Finding a suitable Young's modulus among crystals of space group P3m1 that contain carbon

One by one, 15 crystals of space group P3m1 that contain carbon are calculated with MACE-MPA-0 in MACE, with the goal of finding a Young's modulus of 103.93 GPa within 10.00 GPa.

As a starting point, the following table gives the formation energy of each candidate, taken from earlier calculations.

```
candidate	formation energy (eV/atom)
TiTa2VC2	-0.590
Zr2NbSiC4	-0.016
Si3Ge2Sn2C3	0.403
Ti2CrCN2	-1.148
Si4GeC5	-0.132
TaCr4CN4	-0.409
TaGaGeC	0.202
Si7SnC8	-0.088
Ta2V2CN3	-0.892
Ta2Nb3CN4	-0.893
TiTa3Nb4C4	-0.585
ZrMoCN	-0.509
PtSnPbC	0.491
TaWMo2C4	-0.135
HfTaC	-0.655
```

The choice of candidates is guided by earlier results for crystals of space group P3m1 that contain carbon, in which a higher formation energy usually came with a lower Young's modulus.

The first candidate is Si4GeC5, and its Young's modulus comes out as 359.78 GPa. Since the value is too high, we move to a crystal with a higher formation energy, namely PtSnPbC at 0.491 eV/atom. Its result is 46.06 GPa. Fitting a straight line to the last two results places the target at a formation energy of about 0.376 eV/atom. Among those left, Si3Ge2Sn2C3 with 0.403 eV/atom comes closest, and the calculation returns 97.44 GPa. This crystal is therefore the one being looked for, and the search stops.